The aim was to find, among 10 crystals of space group P-6m2, a crystal whose density is 2.117 g/cm³ to within 0.300 g/cm³. Each candidate was calculated separately using r2SCAN in VASP. The candidates and their known mean atomic masses are as follows.

| candidate | mean atomic mass (u) |
|---|---|
| KCdCClO3 | 35 |
| LiO | 11 |
| TaPt4Ge | 172 |
| WMo2C3 | 69 |
| TiAl6Co | 34 |
| Lu4AsPSe3 | 116 |
| ScGa3C3 | 41 |
| HfCo6Si3Ge3 | 64 |
| TaNb5As6 | 91 |
| KMgScH6 | 13 |

The choice of the next candidate is guided by earlier results for crystals of space group P-6m2, in which a higher mean atomic mass mostly coincided with a higher density.

The calculation for TaPt4Ge, the first candidate, gives 17.962 g/cm³. The value is too high. Moving to a lower mean atomic mass, the next candidate was KMgScH6, with 13 u, and it gave 2.071 g/cm³. This crystal is accordingly the one that was being looked for, and no further candidates need to be examined.